To establish the thickness of a film with (100) faces that gives GeO2 (rutile) a band gap of 2.21 eV, within 0.04 eV, a series of PBEsol calculations is run in the unnamed plane-wave code. Calculations are available only at 4.4, 8.9, 13.3 and 17.7 Å.

At 17.7 Å, the starting point, the calculation gives 1.85 eV.

A value that is too low at the very edge of the range leaves only one direction open. Accordingly, 8.9 Å is tried next, with a result of 2.22 eV. The value is thus close enough to the target of 2.21 eV, and the search concludes.